## A target surface energy and where to find it among films with (100) faces that contain ruthenium

The goal is a surface energy of 2.859 J/m², within 0.040 J/m², found among 11 films with (100) faces that contain ruthenium. The surface energy of each candidate is calculated in turn with SevenNet-l3i5 in SevenNet. We have the mean nearest-neighbour distance for all candidates from earlier calculations. They are listed here.

<table>
<tr><th>candidate</th><th>crystal structure</th><th>film</th><th>mean nearest-neighbour distance (Å)</th></tr>
<tr><td>TiRuO4(100)</td><td>Cmmm</td><td>6.4 Å</td><td>1.90</td></tr>
<tr><td>Ni3Ru(100)</td><td>Pmmn</td><td>8.2 Å</td><td>2.50</td></tr>
<tr><td>CoRuSiGe(100)</td><td>P2_1</td><td>9.2 Å</td><td>2.36</td></tr>
<tr><td>RuO2(100)</td><td>rutile</td><td>6.7 Å</td><td>1.92</td></tr>
<tr><td>NbRuO4(100)</td><td>Cmmm</td><td>9.7 Å</td><td>1.97</td></tr>
<tr><td>RuWO4(100)</td><td>Cmmm</td><td>10.2 Å</td><td>1.96</td></tr>
<tr><td>CoIrRu2(100)</td><td>I4/mmm</td><td>7.4 Å</td><td>2.61</td></tr>
<tr><td>GdPdRuSi2(100)</td><td>I-4m2</td><td>4.1 Å</td><td>2.46</td></tr>
<tr><td>Al4Co3Ni2Ru3(100)</td><td>P2/m</td><td>18.2 Å</td><td>2.46</td></tr>
<tr><td>Ru2SiGe(100)</td><td>P2_1</td><td>9.6 Å</td><td>2.45</td></tr>
<tr><td>Ir3RuO8(100)</td><td>Cmmm</td><td>9.5 Å</td><td>1.95</td></tr>
</table>

In earlier results for films with (100) faces that contain ruthenium, the surface energy was mostly higher where the mean nearest-neighbour distance was larger. This helps decide which candidate to try.

For GdPdRuSi2(100), the first candidate, the calculation gives 1.465 J/m².

That is too low, so next is a crystal with a larger mean nearest-neighbour distance. This is CoIrRu2(100), at 2.61 Å, and it gives 2.854 J/m².

This is the one. No further candidates are needed.